In search of the right biaxial strain in the (11-20) plane: the mean nearest-neighbour distance of ZrTiVN3 (P3m1)

My question here is simple: what biaxial strain in the (11-20) plane brings the mean nearest-neighbour distance of ZrTiVN3 (P3m1) to 2.0716 Å, give or take 0.0030 Å? To find out, I ran MACE-MPA-0 calculations in MACE 0.3.16. I could only run the calculations at -3, -2, -1 and 0 %, so the answer has to come from those settings.

I started at 0 % and got 2.1345 Å. So far the value was too high. It is well established that stretching a crystal usually moves its atoms apart, so the next setting to try was -1 %, and it gave 2.1145 Å. Drawing a straight line through the last two results, I expect the target near -3.1 %. I ran the closest available setting, -3 %, and got 2.0730 Å. That result lies within the tolerance, so three runs were all it took.